## Search among films with (010) faces for a target electron affinity

This report covers a search among 13 films with (010) faces for an electron affinity of 3.04 eV within 0.09 eV. Each candidate is calculated separately with PBE in Quantum ESPRESSO 7.5.

For each candidate, the band gap from earlier calculations is as follows.

| candidate | crystal structure | film | band gap (eV) |
|---|---|---|---|
| PbSO3(010) | P2_1/m | 10.8 Å | 3.10 |
| ScGaN2(010) | Pmmn | 6.7 Å | 1.66 |
| AlGaTlP3(010) | Imm2 | 6.0 Å | 0.40 |
| Mg3Zn3Se5S(010) | Cm | 18.5 Å | 1.96 |
| Si2GeSnC2(010) | Cm | 7.0 Å | 0.26 |
| GaInS3(010) | Cm | 3.8 Å | 2.26 |
| Zn2Cd3Se3S2(010) | Cm | 8.3 Å | 1.63 |
| LiLa2RuO6(010) | P2_1/c | 11.6 Å | 0.48 |
| MgSiN2(010) | Pna2_1 | 9.7 Å | 2.90 |
| Ti2SiTe6(010) | C2/m | 7.3 Å | 0.45 |
| AlIn2As2P(010) | Cm | 4.2 Å | 1.82 |
| Mg2TeS(010) | Cm | 4.3 Å | 3.00 |
| Cd3TeSeS(010) | Cm | 6.6 Å | 1.52 |

Guiding rule, from earlier results for films with (010) faces: the band gap and the electron affinity mostly move in opposite directions, so a larger band gap points to a smaller electron affinity. Si2GeSnC2(010) is calculated first and gives 4.46 eV. The result is too high. GaInS3(010), with a larger band gap (2.26 eV), follows and gives 3.94 eV. Above target. The next candidate, Mg2TeS(010), has a larger band gap of 3.00 eV and returns 3.02 eV. That matches the target of 3.04 eV, so this crystal is the one sought. The search is complete after three runs.